Target: a density of states near the Fermi level of 0.886 states/eV per atom ± 0.005 states/eV per atom for FeNiB (Fmmm). The setting varied is strain along [001] under uniaxial stress, and each run is an LDA (VWN) calculation in FLEUR MaX-R8.1. The crystal structures had been relaxed beforehand with PBEsol, not with the method used for these calculations. The available settings are limited to -1.5, 0, +1.5 and +3 %.

The search begins at −1.5 %, which yields 0.981 states/eV per atom. The first run used a setting at one end of the available range, and its value was too high. Only settings on one side therefore remain, and the next is +1.5 %, which gives 0.923 states/eV per atom. Drawing a straight line through the last two results puts the target near +3.4 %. At +3 %, the nearest setting available, the value is 0.889 states/eV per atom. The value is accepted, being within the tolerance, and the search ends.

Below is a complete list of the runs described in this section, in chronological order.

\begin{tabular}{lr}
\hline
strain (\%) & DOS within 0.2 eV of the Fermi level (states/eV per atom) \\
\hline
-1.5 & 0.981 \\
1.5 & 0.923 \\
3 & 0.889 \\
\hline
\end{tabular}